# Which of the crystals that contain sulfur has the minimum direct gap we want

The goal is to find, among 8 crystals that contain sulfur, one with a minimum direct gap of 0.74 eV to within 0.04 eV. We compute the minimum direct gap candidate by candidate, using r2SCAN+D3(BJ) in the unnamed plane-wave code. What we have to start with is the mean atomic mass of each one:

| candidate | structure | mean atomic mass (u) |
|---|---|---|
| MgS | wurtzite | 28 |
| Mo2Se3S | P3m1 | 77 |
| In4Se3S3 | P2/m | 79 |
| Y2Bi2Te3S3 | Pm | 107 |
| WMo3S8 | Pmm2 | 61 |
| Nb2SeS3Br4 | Cm | 68 |
| AlGa2Tl3Se3S3 | Cm | 93 |
| LuBiS2O | P4/nmm | 93 |

Because earlier results for crystals that contain sulfur show a higher mean atomic mass mostly paired with a smaller minimum direct gap, the mean atomic mass guides which candidate to try. The first candidate is AlGa2Tl3Se3S3, and it gives 0.56 eV. Below the target. Next is In4Se3S3, whose mean atomic mass is lower at 79 u, giving 0.76 eV. So the search is over, since this crystal is the one being looked for.